Goal: a Poisson's ratio of 0.3292 for Y4ZrHfO10 (Amm2), within 0.0010, by varying the share of Y replaced by Sc. All runs use SevenNet-0 in SevenNet. The available settings are 25, 50, 75 and 100 %. Runs at other settings are not possible.

The search starts at 75 % with a result of 0.3361. The value is too high. With only one run the direction is unknown, so the next run probes 100 % and gives 0.3292. The result lies within the tolerance of the target, and the search stops after two runs.